Setting the band gap of MgScS2I (I-4m2) by adjustment of the biaxial strain in the (001) plane

At what biaxial strain in the (001) plane does the band gap of MgScS2I (I-4m2) come to 3.86 eV, within a tolerance of 0.01 eV? This is settled by calculations at the PBE0 level in Quantum ESPRESSO 7.5. All structures had been relaxed beforehand at the r2SCAN level. Calculations are, however, available only at -1.5, -0.75, 0, +0.75 and +1.5 %, so the answer must be drawn from these settings alone.

At -1.5 %, the calculation yields 3.89 eV. -0.75 % is taken next, because the first run, made at the outermost setting, returned a value that was too high and so left only one direction open. The value at -0.75 % is 3.86 eV. The result lies within the tolerance, so no further runs are needed.